We search 11 crystals that contain bismuth for a Young's modulus of 28.22 GPa, within 7.00 GPa. Each candidate is calculated in turn with PET-MAD-S 1.6 in UPET. The volume per atom of each candidate is known from earlier calculations. The values are listed below.

```
candidate     structure  volume per atom (Å³)
Nb6BiSb            Pm-3                 18.87
Sc2BiF9            Cmmm                 18.75
Mg6BiSbAs2         Fmm2                 26.69
LiBeBi         P6_3/mmc                 20.92
TlBiTeSe            R3m                 32.96
GaBBi2             P3m1                 26.23
Cs2K2Ag2BiSb         Pm                 39.40
Li2NbBiO6            R3                 10.98
AgBiF4           Pmn2_1                 14.23
InAg9SnBi          P3m1                 19.43
BiSbTe3              Cc                 35.42
```

In earlier results for crystals that contain bismuth, the volume per atom and the Young's modulus mostly move in opposite directions. A larger volume per atom thus points to a lower Young's modulus. This guides the choice.

First comes Mg6BiSbAs2. Its result is 64.24 GPa. This lies above the target. We therefore try BiSbTe3, whose volume per atom is larger, at 35.42 Å³. Its result is 18.96 GPa. The last two results define a straight line. It meets the target at a volume per atom of about 33.63 Å³. TlBiTeSe, at 32.96 Å³, is nearest among those left. It yields 40.34 GPa. No crystal was found. The window for the volume per atom was 32.96 Å³ to 35.42 Å³. This window follows from the data and from the rule behind the search. None of the untried candidates falls inside it. The closest result was 18.96 GPa, for BiSbTe3.